### The strain along [100] under uniaxial stress that gives CoNiSiGe (Pmc2_1) a chosen volume per atom

Runs with PBE in VASP 6.6.1 determine the strain along [100] under uniaxial stress at which CoNiSiGe (Pmc2_1) has a volume per atom of 12.76 Å³, within 0.01 Å³. Runs are possible at -1.5, 0, +1.5 and +3 % only.

A first run at 0 % returns 12.73 Å³. The value so far is too low. Since stretching a crystal usually gives it more volume, the search moves to +1.5 %, which gives 12.76 Å³. The run at +1.5 % meets the target of 12.76 Å³ with 12.76 Å³, after two runs in all.